## A target effective electron mass among crystals that contain titanium

Using rev-vdW-DF2 in CP2K 2026.2, we calculate the effective electron mass of 8 crystals that contain titanium one after the other until one of them comes within 0.01 mₑ of 0.73 mₑ. We took the structures as relaxed with r2SCAN and did not relax them again.

We start from results that are already available. Earlier calculations give the following values of minimum direct gap for the candidates.

```
candidate	structure	minimum direct gap (eV)
BaTiAg2S4	I222	0.349
Ba2ZrTiO6	Fm-3m	2.285
BaTiO3	cubic perovskite	1.874
Sr2ZrTiO6	I4/m	2.648
Zr2HfTiO8	I-42m	3.561
Ba3ZrTi2O9	Pmm2	2.527
CaTiO3	cubic perovskite	2.345
Zr2HfTiO8	C222	2.912
```

Earlier results for crystals that contain titanium show that those with a larger minimum direct gap mostly also have a larger effective electron mass. We used this to guide the choice of candidates.

The search begins with CaTiO3. Its effective electron mass is 0.54 mₑ.

The result is below the target. We therefore pick Ba3ZrTi2O9, whose minimum direct gap is larger at 2.527 eV, and obtain 0.70 mₑ.

To bring the value up, we take Sr2ZrTiO6, which has a larger minimum direct gap (2.648 eV). This gives 0.73 mₑ.

This is the crystal we were looking for, so the search ends here.